## Finding the right share of Nb replaced by V for a chosen mean nearest-neighbour distance in TaNb3P4 (Cm)

The goal is a mean nearest-neighbour distance of 2.52 Å for TaNb3P4 (Cm), give or take 0.01 Å. The question is what share of Nb replaced by V gets there. We use PBEsol calculations in VASP to find out. Runs were possible at a fixed set of settings only. These were 0, 33.3, 66.7 and 100 %.

At 66.7 %, the calculation gives 2.42 Å.

That is too low. One run does not show which way to go, so we try 33.3 %. It gives 2.45 Å.

This is closer, but not there yet. We push on to 0 % and get 2.52 Å.

The value is within the tolerance. No further runs are needed.